## Finding the strain along [001] under uniaxial stress that gives ZrHfGe2O8 (I-4) a wanted minimum direct gap

Question: what strain along [001] under uniaxial stress gives ZrHfGe2O8 (I-4) a minimum direct gap of 4.110 eV, within 0.010 eV? Runs at several settings with PBEsol in Quantum ESPRESSO answer it. Possible runs are restricted to the settings -4.5, -3, -1.5 and 0 %.

Run 1 is at 0 %. It gives 4.168 eV. First run: extreme setting, value too high. Only the settings on one side remain, so −3 % comes next. Result: 4.035 eV. From the last two results, a straight line meets the target at roughly −1.3 %. The run at −1.5 %, the closest available, gives 4.109 eV. Since this lies within the tolerance, the setting is accepted and the search ends.